Finding the strain along [110] under uniaxial stress that gives BaTe (rock salt) the wanted volume per atom

Task: find the strain along [110] under uniaxial stress at which the volume per atom of BaTe (rock salt) reaches 42.503 Å³, within 0.020 Å³. Each trial is a PBE+D3(BJ) calculation in VASP. Runs can only be set up at the following settings: -1.5, -0.75, 0, +0.75 and +1.5 %.

We start at 0 % and obtain 42.291 Å³. So far the result is too low, and it is known that stretching a crystal usually gives it more volume. The search therefore continues with +0.75 % and obtains 42.403 Å³. Next, a linear estimate from the last two runs gives about +1.42 %, so the run is made at +1.5 %. It gives 42.513 Å³. This result lies within the tolerance, and the search ends here.

In the table that follows, the runs described above are given in the same order as they were run.

| strain (%) | volume per atom (Å³) |
|---|---|
| 0 | 42.291 |
| 0.75 | 42.403 |
| 1.5 | 42.513 |